At which share of Al replaced by Ga does the refractive index at 589 nm of Al4C3 (R-3m) come to 2.70, within 0.03? We answer this with r2SCAN (shifted to the HSE06 gap) runs in VASP 6.6.1. The only settings we can calculate are 0, 25, 62.5, 87.5 and 100 %.

The run at 62.5 % gives 3.05.

Too high so far, and the direction is unclear from a single run. We add a run at 87.5 %: 3.22.

From the last two runs a straight line gives roughly 11 %. We take 0 % as the nearest setting. Result: 2.72.

This is within the tolerance, so the search stops here.